Search over share of Te replaced by Se for a target density in TiSn3Te4S4 (R3m)

At which share of Te replaced by Se does the density of TiSn3Te4S4 (R3m) come to 4.94 g/cm³, within 0.02 g/cm³? We answer this with calculations using PBEsol in GPAW 26.7.0. The setup permits runs at 0, 25, 50, 75 and 100 %. No intermediate or further settings enter the calculation.

Starting at 25 %, we find 5.19 g/cm³.
We are above the target and do not yet know the direction, so we probe 0 %. The result is 5.30 g/cm³.
A straight line through the two latest runs points to about 82 %. The closest available setting, 75 %, returns 5.06 g/cm³.
The direction is right and the step too small. We run next at 100 %, which yields 4.94 g/cm³.
This lies within the tolerance, and the search ends after four runs.